Calculations with PBEsol in GPAW are used to find the biaxial strain in its plane at which Bi2TeSeS (single layer) has a mean nearest-neighbour distance of 2.885 Å, to within 0.001 Å. No settings other than -1.5, -0.75, 0, +0.75 and +1.5 % were considered in the runs.

The first calculation, at -0.75 %, results in 2.872 Å. So far the value is too low. +0.75 % is tried next, since stretching a crystal usually moves its atoms apart. It gives 2.884 Å. The target of 2.885 Å is met within the tolerance, and the search is stopped.